Matching a desired density within a set of crystals of space group P6_3 that contain oxygen

This search goes through 15 crystals of space group P6_3 that contain oxygen to find one with a density of 2.184 g/cm³ within 0.100 g/cm³. The calculations use MACE-MPA-0 in MACE 0.3.16, one crystal at a time.

The mean atomic mass of each candidate is already known and is listed in the following table.

| candidate | mean atomic mass (u) |
|---|---|
| NaLiSO4 | 18.00 |
| FeI3O9 | 44.66 |
| RbScSiO4 | 31.79 |
| RbGaSiO4 | 35.32 |
| RbLiSO4 | 26.92 |
| InI3O9 | 49.19 |
| CsLiSO4 | 33.70 |
| LiAgSO4 | 30.12 |
| InIO3 | 57.94 |
| RbAlSiO4 | 29.22 |
| SiGeO4 | 27.45 |
| KLiSO4 | 20.30 |
| KAlGeO4 | 28.96 |
| LiIO3 | 36.37 |
| AlI3O9 | 42.44 |

For crystals of space group P6_3 that contain oxygen, previous results indicate that the density is mostly higher where the mean atomic mass is higher. This trend is used to choose candidates. A first calculation, for InIO3, yields 6.254 g/cm³. This is too high, so a crystal with a lower mean atomic mass is next: NaLiSO4, whose mean atomic mass is 18.00 u. It gives 2.214 g/cm³. This crystal is the one sought, and the search ends with two runs in total.